Calculations with PBEsol in the unnamed plane-wave code are used to find, among 11 crystals of space group P3m1, a crystal whose maximum zone-centre phonon frequency without LO shift equals 261.97 cm⁻¹ to within 30.00 cm⁻¹. Only one candidate is calculated at a time.

The candidates are listed below together with their bulk modulus, taken from earlier calculations.

```
candidate,bulk modulus (GPa)
Si7GeC8,217.52
MnFeNi,281.85
SrZnCdAs2,56.49
WMoC,312.57
Zr2TaSiC4,170.34
Al6Cu3Ir,127.70
ZnHgS2,66.67
MgZnHgTe3,41.75
InB2N3,231.96
TaNbGe,168.52
Si11Pb,83.25
```

Candidates were chosen with reference to earlier results for crystals of space group P3m1, which show that a higher bulk modulus mostly goes with a higher maximum zone-centre phonon frequency without LO shift. The first candidate is MnFeNi, for which a maximum zone-centre phonon frequency without LO shift of 342.54 cm⁻¹ is obtained. With the result above the target, InB2N3 is selected next for its lower bulk modulus of 231.96 GPa. This yields 1245.85 cm⁻¹. Contrary to the expected trend, the value for InB2N3 lies further from the target. This shows that the bulk modulus is not the only relevant factor, and further candidates are calculated. Since the value is too high, the search moves to a lower bulk modulus. For MgZnHgTe3, with 41.75 GPa, 258.92 cm⁻¹ is obtained. As this value lies within the tolerance of the target, the search among the crystals was concluded with this candidate.